Which of 11 crystals of two elements has a density of 10.090 g/cm³, within 0.200 g/cm³? We calculate the density of one candidate at a time with PBEsol+SOC in the unnamed plane-wave code. For each candidate, the table lists the mean atomic mass, which is known beforehand.

| candidate | structure | mean atomic mass (u) |
|---|---|---|
| Ag2O | Pn-3m | 77.25 |
| GeTe | rock salt | 100.11 |
| LaHg | CsCl type | 169.75 |
| Li2O | Pn-3m | 9.96 |
| SnTe | rock salt | 123.16 |
| LaB6 | Pm-3m | 29.11 |
| Cu2O | Pn-3m | 47.70 |
| InGe | I-4m2 | 93.72 |
| PtGe | I-4m2 | 133.86 |
| HgTe | rock salt | 164.09 |
| ZnTe | rock salt | 96.49 |

The search draws on a trend in earlier results for crystals of two elements. Those with a higher mean atomic mass mostly show a higher density.

The first candidate is Li2O, and its density comes out at 1.401 g/cm³. The result falls short. The next candidate, HgTe, has a higher mean atomic mass of 164.09 u and yields 10.131 g/cm³. With that, the search finds its crystal and ends.